For 16 films with (001) faces that contain gold, the question is which one has a work function of 4.95 eV, give or take 0.07 eV. The work function of each candidate is calculated in turn with PBEsol in the unnamed plane-wave code.

The table below lists the mean nearest-neighbour distance of each candidate, taken from earlier calculations.

<table>
<tr><th>candidate</th><th>crystal structure</th><th>film</th><th>mean nearest-neighbour distance (Å)</th></tr>
<tr><td>Gd10Y5Au3Te12(001)</td><td>–</td><td>9 Å, Gd at the surface</td><td>2.929</td></tr>
<tr><td>Y5Sc10Au3Te12(001)</td><td>–</td><td>9 Å, Sc at the surface</td><td>2.836</td></tr>
<tr><td>BeAu(001)</td><td>P2_13</td><td>7.0 Å</td><td>2.364</td></tr>
<tr><td>InAu3Sb2(001)</td><td>I4/mmm</td><td>8.6 Å</td><td>2.740</td></tr>
<tr><td>AlAu2(001)</td><td>–</td><td>9 Å, Au at the surface</td><td>2.715</td></tr>
<tr><td>In3Ag2Au2(001)</td><td>–</td><td>7 Å, Au at the surface</td><td>2.726</td></tr>
<tr><td>AlInAu(001)</td><td>–</td><td>9 Å, In at the surface</td><td>2.778</td></tr>
<tr><td>AuSn2(001)</td><td>Pbca</td><td>11.8 Å</td><td>2.704</td></tr>
<tr><td>Y5AuTe4(001)</td><td>–</td><td>9 Å, Y at the surface</td><td>2.916</td></tr>
<tr><td>AuSnSb(001)</td><td>P2_13</td><td>13.3 Å</td><td>2.688</td></tr>
<tr><td>AuSn4(001)</td><td>Ccce</td><td>6.5 Å</td><td>2.697</td></tr>
<tr><td>AuO(001)</td><td>C2/c</td><td>10.2 Å</td><td>1.972</td></tr>
<tr><td>AuSn2Sb2(001)</td><td>C2/c</td><td>13.0 Å</td><td>2.770</td></tr>
<tr><td>AlAuHg(001)</td><td>–</td><td>9 Å, Hg at the surface</td><td>2.798</td></tr>
<tr><td>Y5In10Au3Te12(001)</td><td>–</td><td>9 Å, In at the surface</td><td>2.903</td></tr>
<tr><td>Ta8Au(001)</td><td>I4/mmm</td><td>6.8 Å</td><td>2.749</td></tr>
</table>

Guided by earlier results for films with (001) faces that contain gold, the search assumes that a larger mean nearest-neighbour distance mostly means a smaller work function.

The search begins with AuO(001), which gives 5.92 eV. That is too high, so a crystal with a larger mean nearest-neighbour distance comes next: AuSnSb(001), with 2.688 Å. It gives 4.33 eV. The last two results, joined by a straight line, point to a mean nearest-neighbour distance near 2.409 Å. Next is BeAu(001), whose mean nearest-neighbour distance of 2.364 Å is the closest remaining. The result is 4.92 eV. With this result, the search has found its crystal.